### Tuning the volume per atom of AgBiPCl (Pmn2_1) through the strain along [100] under uniaxial stress

We look for the strain along [100] under uniaxial stress that brings the volume per atom of AgBiPCl (Pmn2_1) to 23.075 Å³, with a tolerance of 0.010 Å³. The calculations use PBE+D3(BJ) as implemented in the unnamed code. Runs can be carried out at -1.5, -0.75, 0, +0.75 and +1.5 % but not in between or beyond these settings.

A first calculation at 0 % yields 23.157 Å³. So far the value is too high. Since stretching a crystal usually gives it more volume, the next run moves to the side that this points to, with −0.75 %, and gives 23.101 Å³. The step helped, though not enough. Continuing to −1.5 % gives 23.052 Å³. Settings −1.5 % and −0.75 % are neighbours, and the target of 23.075 Å³ lies between their results. Both are outside the tolerance, so the search ends here without success. Of the two, −1.5 % is closer, at 23.052 Å³. Joining the two results with a straight line suggests the target would be reached at about −1.15 %.